### Locating the biaxial strain in the (0001) plane at which TaNbC2 (P-6m2) reaches a target in-plane stress

Target: an in-plane stress of 4.68 GPa for TaNbC2 (P-6m2), within 0.90 GPa. Variable: biaxial strain in the (0001) plane. Method: PBE in VASP. Runs are available only at -1.5, -0.75, +0.75 and +1.5 %.

The search begins at -1.5 %, with a result of -9.74 GPa. The value is too low. Since more stretching needs more tensile stress, the next setting is +0.75 %, which gives 4.36 GPa. The target was 4.68 GPa. This result is within tolerance, and the search stops here.